We look for the strain along [0001] under uniaxial stress at which Zn2Cd3O5 (R-3m) has a minimum direct gap of 0.64 eV. A deviation of up to 0.01 eV is accepted. Each run is an r2SCAN calculation with the unnamed code. The list of possible settings is fixed: -1, 0, +1 and +2 %. Runs at other settings are not possible.

The first run, at +2 %, gives 0.53 eV. Run one sat at the edge of the available settings. The value it gave was too low. So the search can only move one way from here. Next up is 0 %, which gives 0.60 eV. A straight line through the last two points hits the target near −1.1 %. Running at −1 %, the closest setting, gives 0.63 eV. This value is close enough to the target of 0.64 eV. The search took three runs.

Here is the full list of runs. The order is the order in which they were made.

```
strain (%)  minimum direct gap (eV)
2                              0.53
0                              0.60
−1                             0.63
```